The task is to find the share of Al replaced by Hg at which Al5CuMo2 (P4/mmm) has a lattice parameter c of 8.270 Å, to within 0.020 Å. The calculations use r2SCAN in VASP. The calculations can be set up for the following settings and no others: 0, 5, 10 and 20 %.

We start at 5 % and obtain 8.304 Å. The result exceeds the target. A second run at 20 % is needed to see the trend, and it yields 8.555 Å.

Since the last change led away from the target, we try 0 % instead and obtain 8.215 Å. The target of 8.270 Å falls between the results for 0 % and 5 %. These are neighbouring settings, and no setting between them is available. Neither result is close enough. The nearest is 5 %, with 8.304 Å, and a straight line between the two results reaches the target at roughly 3.1 %.

Below, the runs described above are listed in the order they were made.

| share replaced (%) | c (Å) |
|---|---|
| 5 | 8.304 |
| 20 | 8.555 |
| 0 | 8.215 |